For Si4Sn3C (Pm), we look for the pressure at which the lattice parameter c comes to 7.9971 Å, within 0.0060 Å. Each run is a calculation with r2SCAN in VASP. Calculations are available only at the following settings: 0, 0.5, 1 and 2 GPa.

A first run at 0 GPa yields 8.0394 Å. The value so far is too high. Since pressure usually shortens the lattice parameters, the next setting should lie on the side this indicates, so we try 1 GPa. It gives 8.0097 Å. The last step went the right way but not far enough, so the next run is at 2 GPa, further on. It gives 7.9814 Å. The target of 7.9971 Å lies between the results for 1 GPa and 2 GPa, which are neighbouring settings, but neither result is within the tolerance. The closer of the two is 1 GPa, at 8.0097 Å. A straight line between the two results reaches the target at about 1.45 GPa.